# Setting the band gap of CsPbBr3 (cubic perovskite) by adjusting the share of Br replaced by I

Using PBE+D3(BJ) in VASP, I searched for the share of Br replaced by I at which CsPbBr3 (cubic perovskite) has a band gap of 1.671 eV, within 0.010 eV. Before these runs, all structures were relaxed with r2SCAN. Keep in mind that calculations could only be done for 0, 16.7, 66.7, 83.3 and 100 %.

First try: 66.7 %, which gives 1.417 eV. The result falls short, but one point can't tell which way to move. At 16.7 %, the second run gives 1.551 eV. Since the change was in the right direction but too small, 0 % comes next, with 1.665 eV. Close enough: the result is within tolerance, and three runs were needed in total.